The search covers 17 crystals of space group R3c. Target: a shear modulus of 89 GPa, tolerance 3 GPa. Each candidate is calculated separately with PET-OMAD-S in UPET. Known volumes per atom of the candidates, from earlier calculations, are as follows.

| candidate | volume per atom (Å³) |
|---|---|
| NiBiO3 | 11.11 |
| AlGaSe3 | 20.81 |
| LiTaO3 | 10.49 |
| In3SbS3 | 24.54 |
| Zr3PC | 17.45 |
| Na3SbS3 | 22.47 |
| AlGaO3 | 9.11 |
| AlBiO3 | 11.02 |
| InBiS3 | 24.41 |
| NaNbO3 | 11.98 |
| LiNbO3 | 10.52 |
| K3SbS3 | 28.86 |
| LiSbS3 | 19.88 |
| ScGaO3 | 10.59 |
| AlGaS3 | 17.52 |
| GaInS3 | 19.91 |
| LiOsO3 | 9.65 |

Among crystals of space group R3c, volume per atom and shear modulus mostly move in opposite directions in earlier results: a larger volume per atom goes with a lower shear modulus. The search uses this.

1. First run: In3SbS3, giving 20 GPa.
2. Since the value falls short of the target, ScGaO3 is chosen next for its smaller volume per atom of 10.59 Å³. Result: 77 GPa.
3. To raise the value, a crystal with a smaller volume per atom is taken: AlGaO3, at 9.11 Å³. Its result is 121 GPa.
4. From a straight line through the two latest results, the target corresponds to a volume per atom of about 10.19 Å³. The next candidate is LiTaO3, at 10.49 Å³, with a result of 89 GPa.

This crystal satisfies the requirement, so no further candidates are checked. Total: four runs.